Using the unnamed code with PBE, candidates among 11 crystals of two elements are calculated one by one until one has a density of 5.1 g/cm³, within 0.3 g/cm³. The mean atomic mass, already known, is listed for each candidate:

| candidate | structure | mean atomic mass (u) |
|---|---|---|
| TaH5 | P4/mmm | 31.0 |
| Cr3Co | Cu3Au type | 53.7 |
| ZnSe5 | P6/mmm | 76.7 |
| Li3H8 | R-3m | 2.6 |
| PbO | wurtzite | 111.6 |
| Hf4C3 | P6/mmm | 107.1 |
| EuOs | CsCl type | 171.1 |
| Cd6Te | P-31m | 114.6 |
| Ru3Bi | Cu3Au type | 128.0 |
| Sn3Se2 | Pm-3m | 102.8 |
| Ba3Os | Cu3Au type | 150.6 |

Guide for the choice: in earlier results for crystals of two elements, mean atomic mass and density mostly rise together. Starting with Cr3Co, the density comes out at 7.9 g/cm³. To bring the value down, Li3H8 is chosen (mean atomic mass 2.6 u, lower). Result: 0.6 g/cm³. The last two results, joined by a straight line, point to a mean atomic mass of about 34.1 u. Taking TaH5, at 31.0 u, gives 5.2 g/cm³. Match found. The search ends with this crystal.